Question: which of these 10 sheets that contain bismuth reaches an ionisation energy of 4.82 eV, within 0.09 eV? I answer it by calculating candidates one by one with PBE+D3(BJ) in GPAW 26.7.0.

Earlier calculations give the band gap of each candidate, as listed below.

```
candidate                              form  band gap (eV)
Bi2BrClO2                          2 layers          2.377
Bi2Sb4Te7Se2                       2 layers          0.386
BiBr3                          single layer          2.958
Bi2Te3        parallel, Te over a deeper Te          0.553
Bi2S3                 turned 180°, S over S          1.021
Bi5SbTe9                           2 layers          0.515
Bi5SbTe8Se                         2 layers          0.429
AgBiP2Se6                          2 layers          1.357
YBiI6                              2 layers          2.962
BiSbTeSe2           turned 180°, Se over Se          0.752
```

I choose using a trend from earlier results for sheets that contain bismuth: where the band gap is larger, the ionisation energy is mostly higher as well.

First I calculate Bi2Te3: 4.95 eV. The result is above the target. Next I try Bi2Sb4Te7Se2, whose band gap is smaller (0.386 eV), and obtain 4.82 eV. This is the crystal I was looking for, found after two runs.